This search examines 16 crystals of space group C2/m for a maximum zone-centre phonon frequency without LO shift of 989.2 cm⁻¹, with a tolerance of 10.0 cm⁻¹. Each candidate is calculated individually with rigid-ion Morse, using LAMMPS. The table below lists the bulk modulus of the candidates, taken from earlier calculations.

```
candidate  bulk modulus (GPa)
Si3GeO8                295.80
Si2GeSnO8              279.41
Al4SnO8                187.23
CaZn3O4                126.83
BaCa3O4                 93.28
Mg2SiGeO6              203.23
Mg2Ge3O8               160.19
Mg4ZrTiO8              145.67
Al4GeO8                200.95
Mg3ZnO4                173.31
TiZn2SnO6              147.77
BaZr2O5                128.58
ZrSi2GeO8              292.04
Ti2SiGeO8              259.57
Al4SiO8                203.25
Li2ZnGeO4              145.50
```

Among crystals of space group C2/m, a higher bulk modulus has in earlier results mostly gone with a higher maximum zone-centre phonon frequency without LO shift, and the selection is guided accordingly.

Starting with Mg3ZnO4, one obtains a maximum zone-centre phonon frequency without LO shift of 697.7 cm⁻¹.

This is too low, so a crystal with a higher bulk modulus is taken next. The choice is Si3GeO8, with a bulk modulus of 295.80 GPa, and it gives 1020.8 cm⁻¹.

Drawing a straight line through the two most recent results, one expects the target at a bulk modulus of roughly 283.82 GPa. Among those left, Si2GeSnO8 (279.41 GPa) is nearest, and its result is 968.4 cm⁻¹.

A linear estimate from the two latest results gives a bulk modulus of approximately 285.92 GPa. Of the candidates not yet calculated, ZrSi2GeO8 lies nearest at 292.04 GPa, and it yields 993.5 cm⁻¹.

The search among the crystals is therefore complete, with this crystal meeting the target of 989.2 cm⁻¹.